### The biaxial strain in the (110) plane required for a chosen volume per atom in Au (fcc)

The task is to find the biaxial strain in the (110) plane that puts the volume per atom of Au (fcc) at 18.846 Å³, with a tolerance of 0.020 Å³. We calculate with revPBE, using SIESTA. The available settings are -2.4, -1.2, 0, +1.2 and +2.4 %. There are no runs at any other setting.

The first run is at 0 % and gives 18.725 Å³.

We know that stretching a crystal usually gives it more volume. With the current value too low, that points to +1.2 %, and the run there gives 18.788 Å³.

On a straight line through the last two results, the target sits at about +2.3 %. At +2.4 %, the nearest setting, we get 18.840 Å³.

This lies within the tolerance of the target, and the search is done.